# Target longitudinal speed of sound among crystals that contain thallium

This page records a search among 8 crystals that contain thallium for a longitudinal speed of sound of 3.647 km/s, with a tolerance of 0.060 km/s. Each candidate is calculated in turn with MACE-MPA-0 in MACE 0.3.16.

From previous calculations, the mean nearest-neighbour distance of each candidate is as follows.

| candidate | structure | mean nearest-neighbour distance (Å) |
|---|---|---|
| GaTlP2 | R3m | 2.4373 |
| La2TlCdAg4 | P4/mmm | 3.1520 |
| YTlSeS | R3m | 2.9104 |
| Ba2TlRuO6 | Fm-3m | 2.2150 |
| MnTlF3 | cubic perovskite | 2.3417 |
| ZnTl2SnS4 | C2/m | 2.6886 |
| ZnTl2SiS4 | C2/m | 2.5053 |
| TlAgTe | P4/nmm | 3.1065 |

In earlier work on crystals that contain thallium, the longitudinal speed of sound has generally been lower where the mean nearest-neighbour distance is larger, so we pick candidates with that in mind.

The search begins with Ba2TlRuO6, giving 4.834 km/s. Too high, then, so we look for a larger mean nearest-neighbour distance and pick ZnTl2SnS4 (2.6886 Å). The result is 2.616 km/s. From a straight line through the last two results, the mean nearest-neighbour distance we want is about 2.4685 Å. The nearest remaining candidate is GaTlP2 (2.4373 Å), giving 4.120 km/s. The linear estimate from the last two results is a mean nearest-neighbour distance of about 2.5163 Å. The closest remaining candidate is ZnTl2SiS4, at 2.5053 Å, which gives 2.835 km/s. Outcome: no match. The mean nearest-neighbour distance being sought should lie between 2.4373 Å and 2.5053 Å, judging by the results and the rule behind the search, yet no untried candidate has a mean nearest-neighbour distance in that interval. The best we managed was 4.120 km/s, for GaTlP2.